Finding the biaxial strain in the (010) plane that gives W3MoSi8 (P2/m) a chosen density

At which biaxial strain in the (010) plane does the density of W3MoSi8 (P2/m) reach 9.233 g/cm³, within 0.040 g/cm³? Calculations with r2SCAN in VASP 6.6.1 answer this. Runs can be made at -3, -1.5, 0, +1.5 and +3 % only.

At 0 %, the first result is 8.993 g/cm³. The last result was too low. In general, stretching a crystal usually lowers its density. This led to -3 % as the next setting, with a result of 9.461 g/cm³.

The last two runs define a straight line. It meets the target at about -1.5 %. The next run is at -1.5 %, the nearest setting. The result is 9.222 g/cm³. The result lies within the tolerance. No further runs were needed.

The following table summarizes the runs. Their order is the order in which they were made.

```
strain (%)  density (g/cm³)
0                     8.993
-3                    9.461
-1.5                  9.222
```